## Picking one crystal from point defects in crystals that contain molybdenum by its change in volume per atom

Using r2SCAN+D3(BJ) in VASP 6.6.1, candidates from 14 point defects in crystals that contain molybdenum are calculated in turn to find a change in volume per atom of 0.9 %, within 0.2 %. From earlier calculations, distance to the site's neighbours for each candidate is as follows.

| candidate | crystal structure | defect | mean distance to neighbours (Å) |
|---|---|---|---|
| Ta2WMoS8 | Pmm2 | 12.5% Cl | 2.509 |
| Mo4TeSe3S4 | Pm | 25% Nb | 2.477 |
| WMoSe2S2 | R3m | Br-doped, cell of 24 atoms | 2.635 |
| WMo3Se5S3 | P3m1 | P-doped, cell of 36 atoms | 2.403 |
| Mo4SeS7 | P3m1 | 4.76% As | 2.526 |
| NbMo3Se8 | P-6m2 | P-doped, cell of 36 atoms | 2.398 |
| W3MoSeS7 | P3m1 | 14.3% Sb | 2.877 |
| NbMoSeS3 | P3m1 | Br-doped, cell of 24 atoms | 2.622 |
| NbW2MoSe8 | Pmm2 | 6.25% Sb | 2.838 |
| NbMoTeSe3 | P3m1 | S-doped, cell of 24 atoms | 2.438 |
| WMoSeS3 | P3m1 | Bi-doped, cell of 24 atoms | 2.626 |
| W2Mo2SeS7 | P3m1 | 14.3% P | 2.409 |
| W2Mo2Se3S5 | P3m1 | Cl-doped, cell of 36 atoms | 2.538 |
| MoS2 | R3m | 12.5% As | 2.524 |

In point defects in crystals that contain molybdenum, distance to the site's neighbours is a useful guide, since earlier results mostly pair a larger distance to the site's neighbours with a larger change in volume per atom. The search begins with W2Mo2SeS7 with 14.3% P, whose change in volume per atom is −0.6 %. To raise the result, the next crystal has a larger distance to the site's neighbours: Mo4SeS7 with 4.76% As, at 2.526 Å. Its calculation gives −0.3 %. Since the value is too low, Bi-doped WMoSeS3 is tried next for its larger distance to the site's neighbours of 2.626 Å. It gives 5.5 %. Following a straight line through the last two results, a distance to the site's neighbours of about 2.547 Å should fit. Cl-doped W2Mo2Se3S5, with 2.538 Å, is the nearest remaining and gives 0.0 %. That is below the target, so the next candidate should have a larger distance to the site's neighbours: Br-doped NbMoSeS3, whose distance to the site's neighbours is 2.622 Å. It gives 0.7 %. This is the crystal sought, and the search ends.